The aim was to find which of 9 crystals that contain bromine has an effective electron mass of 0.92 mₑ to within 0.01 mₑ. Candidates were calculated one after another with SIESTA at the PBE level. Below, the minimum direct gap known from earlier calculations is tabulated for each of the candidates.

| candidate | minimum direct gap (eV) |
|---|---|
| K2GeBr6 (Fm-3m) | 0.3 |
| K2PtBr6 (Fm-3m) | 0.9 |
| Ca2BiBr (P-6m2) | 0.3 |
| Na2BrClO6 (Cm) | 3.4 |
| Na2CuBr2Cl (P3m1) | 1.5 |
| NaAuBrCl (R3m) | 0.6 |
| NaCuBrCl (R3m) | 1.5 |
| Li2CuBr2Cl (P3m1) | 2.0 |
| KTlBr2 (P-3m1) | 3.3 |

Candidates were selected with the help of earlier results for crystals that contain bromine, which show that a larger minimum direct gap mostly coincides with a larger effective electron mass.

1. The first candidate was NaCuBrCl, for which an effective electron mass of 0.29 mₑ was obtained.
2. The result lay below the target. Accordingly, a candidate with a larger minimum direct gap was selected, namely Na2BrClO6 (3.4 eV), which gave 0.92 mₑ.

After two runs, Na2BrClO6 was identified as meeting the target of 0.92 mₑ, with 0.92 mₑ.